The task is to find, among 9 crystals that contain lanthanum, a crystal whose formation energy is -1.1106 eV/atom, to within 0.0800 eV/atom. Each candidate is calculated in turn with PBEsol in VASP. Each candidate's volume per atom has been calculated before, and the values are summarised below.

| candidate | structure | volume per atom (Å³) |
|---|---|---|
| LaSc2AlO6 | R32 | 12.176 |
| LaTi2RuO6 | Cm | 11.750 |
| LaLu3S4 | Pm-3m | 20.360 |
| La2MgBiO6 | R-3 | 14.013 |
| LaYRh2As2 | Pmm2 | 20.442 |
| LaPd2Pb | P4/mmm | 21.453 |
| Li2La | P6/mmm | 25.660 |
| La2ZnSnO6 | Fm-3m | 12.779 |
| LaV2PbO5 | P4/mmm | 12.456 |

The choice is guided by earlier results for crystals that contain lanthanum. In these, a larger volume per atom mostly comes with a higher formation energy.

1. Our first choice is LaSc2AlO6, and its formation energy turns out to be -3.2885 eV/atom.
2. As the value falls short of the target, a crystal with a larger volume per atom is chosen next. This is LaPd2Pb, at 21.453 Å³, and the result is -0.5455 eV/atom.
3. Joining the last two results with a straight line points to a volume per atom near 19.542 Å³. The closest remaining candidate is LaLu3S4, at 20.360 Å³, which yields -1.9398 eV/atom.
4. A linear estimate from the two most recent results suggests a volume per atom of roughly 21.010 Å³. The closest candidate left is LaYRh2As2, at 20.442 Å³, which yields -1.1132 eV/atom.

Since the result lies within the tolerance of the target, this is the crystal we were searching for.